**Pressure as a means to set the volume per atom of VMoSe3S (P3m1)**

This section finds the pressure at which VMoSe3S (P3m1) has a volume per atom of 18.4 Å³, within 0.1 Å³. The runs use PBE+D3(BJ) in the unnamed plane-wave code. Values can be obtained at 0, 1, 2 and 3 GPa, but not in between.

The first run, at 0 GPa, gives 18.8 Å³.

So far the value is too high. It is known that pressure lowers the volume per atom. The search therefore moves to 1 GPa, which gives 18.4 Å³.

The result is close enough to the target. The search took two runs.